Screening crystals of space group P-31m for a given mean nearest-neighbour distance

Sought: a crystal among 12 crystals of space group P-31m with a mean nearest-neighbour distance of 2.1382 Å, to within 0.0300 Å. Calculations use PBEsol in Quantum ESPRESSO, one candidate after another. Already available for each candidate is its mean atomic mass, as follows.

```
candidate	mean atomic mass (u)
MnP2O6	23.7
Ta2N	125.3
SnSb2O6	50.9
Zr10Ge7	83.6
CaSb2O6	42.2
Nb2N	66.6
Zr10Pb7	139.0
AlGaCu2O4	36.0
GeSb2O6	45.8
PbSb2O6	60.7
Mo2C	68.0
Nb2C	65.9
```

Within crystals of space group P-31m, mean atomic mass and mean nearest-neighbour distance mostly rise together in earlier results, with a higher mean atomic mass giving a larger mean nearest-neighbour distance. This guides which candidate comes next.

The first candidate is Zr10Pb7, and its mean nearest-neighbour distance comes out as 2.9206 Å. Too high, so the search moves to a lower mean atomic mass. PbSb2O6, at 60.7 u, gives 2.0733 Å. The last two results, joined by a straight line, suggest a mean atomic mass of about 66.7 u. Among the remaining crystals, Nb2N at 66.6 u is closest. It gives 2.1446 Å. Its result matches the target of 2.1382 Å within the tolerance, and the search stops after three runs.